This search covers 15 crystals that contain selenium and targets a minimum direct gap of 1.9 eV within 0.1 eV. The minimum direct gap is calculated for each candidate in turn, with LDA in PySCF 2.15.1. Before the calculations, the structures were relaxed using r2SCAN.

We list the known mean atomic mass for each candidate here.

```
candidate      structure  mean atomic mass (u)
ZrSeO       half-Heusler                 62.06
Pb7SeS6             C2/m                122.98
Pb3Te2Se           P-3m1                159.30
Ge3Te2Se           P-3m1                 92.01
Na2Se       antifluorite                 41.65
Ag3PSe4           Pmn2_1                 83.81
SrCa2Se3           P-3m1                 67.45
Rb2Se       antifluorite                 83.30
CdPbSe2             P3m1                119.39
CdSe         zinc blende                 95.69
Ge5Te3Se2           R-3m                 90.39
Cd4Se3S            P-43m                 89.83
Ge2TeSe               Cm                 87.96
Pb5Te2SeS2          I4mm                143.43
Mg2TeSe             P3m1                 63.80
```

In earlier results for crystals that contain selenium, candidates with a higher mean atomic mass were mostly those with a smaller minimum direct gap. This informs which one we try next. ZrSeO comes first, and its minimum direct gap is 1.2 eV. Since the value falls short, we try Na2Se, whose mean atomic mass is lower at 41.65 u. It gives 1.8 eV. This crystal is the one we were looking for, and the search ends here after two runs.